**The band gap of FeS2 (Pnnm) as a function of share of S replaced by Se**

To establish the share of S replaced by Se that gives FeS2 (Pnnm) a band gap of 0.469 eV, within 0.010 eV, a series of PBE calculations is run in CP2K. The underlying structures are those obtained from an earlier relaxation with PBEsol. Calculations are available only at 0, 25, 50, 75 and 100 %.

The first run, at 0 %, gives 0.999 eV.

A value that is too high at the very edge of the range leaves only one direction open. Accordingly, 50 % is tried next, with a result of 0.648 eV.

A linear estimate from the last two runs places the target at about 75 %. The run is made at 75 %, the nearest available setting, and gives 0.497 eV.

Since the previous step went the right way but fell short, the next setting lies further on, at 100 %. It gives 0.449 eV.

The search ends without a setting that satisfies the tolerance. Settings 75 % and 100 % are neighbours, and the target of 0.469 eV lies between their results. Of these, 100 % comes closest, at 0.449 eV. Interpolating linearly, the target would be reached near 90 %.